## Choosing one of the crystals of space group Cm by its formation energy

The question here was which of the 14 crystals of space group Cm reaches a formation energy of -2.61 eV/atom to within 0.10 eV/atom. I used LDA in SIESTA 5.4.2 and calculated the candidates one after the other. I started from earlier calculations of the volume per atom, which I collected for all candidates in this table:

```
candidate      volume per atom (Å³)
GaAgTeSe                       21.8
AlGa5As2P4                     20.7
Al2In4As3P3                    24.6
Mg3CuO4                        10.8
CoMoSe2S2                      17.3
Ga2InP3                        21.6
NbMoSn2Se3S5                   21.7
Li3TaNb2O9                     12.0
Al5Ru3Mo3                      14.2
InSbTeSe2                      26.6
Ge3Sn3Te3Se2S                  25.8
Al2GaIn3Sb6                    31.2
Mg3CdO4                        12.0
In2Cd3SnO8                     14.0
```

For crystals of space group Cm, earlier results suggest that the formation energy is mostly higher when the volume per atom is larger. I used this rule to pick candidates.

1. I began the search with In2Cd3SnO8 and obtained -1.59 eV/atom.
2. Since the result was above the target, I moved to a smaller volume per atom and tried Mg3CuO4 (10.8 Å³), which gave -2.52 eV/atom.

So this is the crystal I was searching for, and I stopped at this point.